**Finding the pressure at which LaCdCuAu (F-43m) reaches a target Fermi velocity**

The aim is the pressure at which LaCdCuAu (F-43m) has a Fermi velocity of 4.720 ×10⁵ m/s, to within 0.008 ×10⁵ m/s. Calculations use PBEsol in VASP 6.6.1. The available settings are 0, 2, 4, 6 and 8 GPa. No other setting can be run.

The first run, at 0 GPa, gives 4.550 ×10⁵ m/s. The search began at the limit of the available settings, and the result there was too low. With only one direction left open, the next run took 2 GPa and returned 4.604 ×10⁵ m/s. By a straight line through the last two runs, the target lies at about 6.3 GPa. Taking the nearest setting, 6 GPa, the result is 4.684 ×10⁵ m/s. The last two runs, joined by a straight line, point to about 7.8 GPa. At 8 GPa, the nearest available setting, the result is 4.720 ×10⁵ m/s. This is within the tolerance. The search is complete after four runs.